I look among 14 crystals that contain chlorine for one with a Debye temperature of 215.40 K, within 5.00 K. Each candidate is calculated separately with GFN1-xTB in tblite. I list the known mean atomic mass for each candidate here.

```
candidate  structure  mean atomic mass (u)
Ag3BrCl2        Immm                  79.1
LiAg3Cl4       P-43m                  59.0
CuCl        wurtzite                  49.5
Ag4Br3Cl       Pm-3m                  88.3
Cu6BrCl5        P31m                  53.2
Ag4BrCl3       Pm-3m                  77.2
Ag4Br3Cl       P-43m                  88.3
Cu3BrCl2        Immm                  56.9
Ag3AuCl4       P-43m                  82.8
Cu4Br3Cl       Pm-3m                  66.2
Ag2BrCl       P4/mmm                  82.8
Cu3AgCl4       P-43m                  55.0
Ag4BrCl3       P-43m                  77.2
Ag2ICl          R-3m                  94.5
```

I choose the candidates using a trend from earlier results: among crystals that contain chlorine, the Debye temperature is mostly lower where the mean atomic mass is higher.

1. I begin the search with Ag4BrCl3 (P-43m) and obtain 121.67 K.
2. Too low. The next candidate should have a lower mean atomic mass, so I pick CuCl (49.5 u), which gives 216.54 K.

This is the crystal I was after, which ends the search.